For AlGa2As3 (I-4m2), the biaxial strain in the (001) plane is varied until the density is 4.618 g/cm³ within 0.010 g/cm³. Each run is a GFN1-xTB calculation in tblite 0.8.0. We can run at -2.4, -1.2, 0, +1.2 and +2.4 %, nothing in between.

Starting at 0 %: 4.663 g/cm³. Current result too high, and stretching a crystal usually lowers its density, so the search moves to +2.4 %. Result: 4.568 g/cm³. A straight line through the last two runs reaches the target at about +1.1 %. The nearest available setting is +1.2 %, which gives 4.614 g/cm³. Close enough to 4.618 g/cm³, and the search stops here.